Target: an effective electron mass of 0.28 mₑ, within 0.01 mₑ, from a pool of 14 crystals with the rock-salt structure. Each run covers one candidate, using r2SCAN in GPAW 26.7.0. The table below lists the band gap for each candidate, as known from earlier calculations.

| candidate | band gap (eV) |
|---|---|
| AgCl | 1.431 |
| BaTe | 1.959 |
| CsI | 4.472 |
| BaO | 2.383 |
| TlCl | 2.633 |
| KI | 4.612 |
| LiCl | 7.274 |
| NaI | 4.449 |
| AgBr | 1.254 |
| CsCl | 5.503 |
| KF | 6.935 |
| BaSe | 2.330 |
| MgS | 3.486 |
| InCl | 1.535 |

Among crystals with the rock-salt structure, a larger band gap has mostly gone with a larger effective electron mass in earlier results, and the search uses this as a guide.

1. The first candidate is InCl, with an effective electron mass of 0.30 mₑ.
2. With the result too high, we turn to AgBr, which has a smaller band gap (1.254 eV). Result: 0.22 mₑ.
3. Below target, so we choose a larger band gap. AgCl (1.431 eV) gives 0.29 mₑ.

That matches the target of 0.28 mₑ, and the search among crystals stops here.